Aim of this experiment: find, among 9 crystals that contain copper, one with a basal-plane product of resistivity and mean free path of 14.7 ×10⁻¹⁶ Ω m² (tolerance 0.8 ×10⁻¹⁶ Ω m²). Method: r2SCAN in the unnamed code, one candidate after the other.

The table below lists the volume per atom of each candidate, known from earlier calculations.

| candidate | structure | volume per atom (Å³) |
|---|---|---|
| AlCuPd2 | I4/mmm | 13.6 |
| TiAl4Cu | I4/mmm | 18.5 |
| Al4CuMo | I4/mmm | 17.5 |
| Al4CuW | I4/mmm | 17.6 |
| CuPd | R-3m | 13.4 |
| InCu5 | P-62m | 13.0 |
| AlCuPt2 | I4/mmm | 13.8 |
| Ti3Cu2Mo | P-3m1 | 14.7 |
| Al3Cu2Rh | P4/mmm | 13.0 |

Among crystals that contain copper, a larger volume per atom mostly goes with a larger basal-plane product of resistivity and mean free path, as earlier results show. We use this to choose which candidate to calculate.

1. Run 1: Al4CuMo, which gives 28.7 ×10⁻¹⁶ Ω m².
2. The value exceeds the target. A candidate with a smaller volume per atom is AlCuPd2 (13.6 Å³), and its result is 14.2 ×10⁻¹⁶ Ω m².

The search is complete: this is the crystal we were after, found after two runs.